Mean nearest-neighbour distance across crystals of three elements: search for a target value

Which of 10 crystals of three elements has a mean nearest-neighbour distance of 2.25 Å, within 0.03 Å? The mean nearest-neighbour distance is calculated with PBE+D3(BJ) in VASP, one candidate at a time. For guidance, the known mean atomic mass of each candidate appears in the following table.

```json
[
  {"candidate": "Mg2IBr3", "structure": "P3m1", "mean atomic mass (u)": 69.20},
  {"candidate": "InCuBr4", "structure": "C2/m", "mean atomic mass (u)": 83.00},
  {"candidate": "GeSnAs2", "structure": "P3m1", "mean atomic mass (u)": 85.30},
  {"candidate": "AlGa7P8", "structure": "P-6m2", "mean atomic mass (u)": 47.68},
  {"candidate": "Mg2AsTe2", "structure": "P6_3/mmc", "mean atomic mass (u)": 75.75},
  {"candidate": "Cs2SiTe4", "structure": "P-1", "mean atomic mass (u)": 114.90},
  {"candidate": "W2TeS3", "structure": "P-3m1", "mean atomic mass (u)": 98.58},
  {"candidate": "MgSnO2", "structure": "Pm", "mean atomic mass (u)": 43.75},
  {"candidate": "VSbTe4", "structure": "Pmn2_1", "mean atomic mass (u)": 113.85},
  {"candidate": "B2AsN", "structure": "Amm2", "mean atomic mass (u)": 27.64}
]
```

Earlier results for crystals of three elements show that those with a higher mean atomic mass mostly have a larger mean nearest-neighbour distance. This guides the choice.

1. With Cs2SiTe4 as the starting point, the result is 2.88 Å.
2. Since the result exceeds the target, Mg2IBr3 follows, with a lower mean atomic mass of 69.20 u, and yields 2.72 Å.
3. Above target, so the search moves to a lower mean atomic mass: MgSnO2 at 43.75 u gives 2.04 Å.
4. Linear estimate: a mean atomic mass near 51.61 u. The closest remaining candidate is AlGa7P8 at 47.68 u, which yields 2.25 Å.

This is the crystal that was looked for. It meets 2.25 Å, and the search needed four runs.